The target is a change in volume per atom of −3.1 % for GaSb (zinc blende). A deviation of up to 0.4 % is acceptable. We change the pressure and calculate with r2SCAN+D4 in VASP. Only the following settings can be chosen for a run: 2, 4, 6 and 8 GPa.

The first run is at 4 GPa. It gives −6.0 %. We are too low. A single run cannot show the right direction. The second run, at 2 GPa, gives −3.3 %. We have hit the target within the tolerance. The search is over.